# Finding the biaxial strain in the (0001) plane that gives LuF3 (P-3m1) the right mean nearest-neighbour distance

At what biaxial strain in the (0001) plane does LuF3 (P-3m1) arrive at a mean nearest-neighbour distance of 2.212 Å, give or take 0.001 Å? The search below answers this with PBE calculations in VASP. Because runs can only be performed at -1.2, 0, +1.2 and +2.4 %, the question comes down to choosing among these settings.

A first calculation at 0 % yields 2.204 Å. It is known that stretching a crystal usually moves its atoms apart. Since the value found so far is too low, the search shifts accordingly to +1.2 %, where the result is 2.212 Å. This result is close enough to the target of 2.212 Å, and the search stops.